At what share of W replaced by Ta does the density of states near the Fermi level of WN (WC type) reach 0.212 states/eV per atom, within 0.050 states/eV per atom? Calculations with PBEsol in VASP answer this. Runs are available only at 0, 33.3, 66.7 and 100 %.

At 66.7 %, the first result is 0.322 states/eV per atom.

The value lies above the target. A second point is needed. At 33.3 %, the result is 0.439 states/eV per atom.

The next setting comes from a straight line through the last two runs, which gives about 98 %. The nearest available choice is 100 %. The run there gives 0.059 states/eV per atom.

The results for 66.7 % and 100 % lie on either side of 0.212 states/eV per atom. These two settings are neighbours, so nothing lies between them. Neither is close enough. 66.7 % comes closest, with 0.322 states/eV per atom. Interpolating in a straight line gives about 81 %.